### Which strain along [111] under uniaxial stress gives the wanted maximum zone-centre phonon frequency without LO shift for TiN (rock salt)

This search looks for the strain along [111] under uniaxial stress that gives TiN (rock salt) a maximum zone-centre phonon frequency without LO shift of 532.0 cm⁻¹. The tolerance is 1.0 cm⁻¹. Each run uses PBE in CP2K 2026.2. The search is limited to -3.6, -2.4, -1.2 and 0 %. Runs cannot be made at any other setting.

A first calculation at 0 % gives 506.6 cm⁻¹. No setting lies past the one used first. That first value was too low. The search can therefore move in one direction only. It moves to -2.4 %, which gives 524.2 cm⁻¹. The last two runs suggest, on a straight line, a setting of about -3.5 %. The nearest available one is -3.6 %. At -3.6 %, the value is 531.9 cm⁻¹. The target is met. The search ends here, after three runs.

All runs are collected below. The order is the order of calculation.

| strain (%) | max. phonon at Γ, no LO shift (cm⁻¹) |
|---|---|
| 0 | 506.6 |
| -2.4 | 524.2 |
| -3.6 | 531.9 |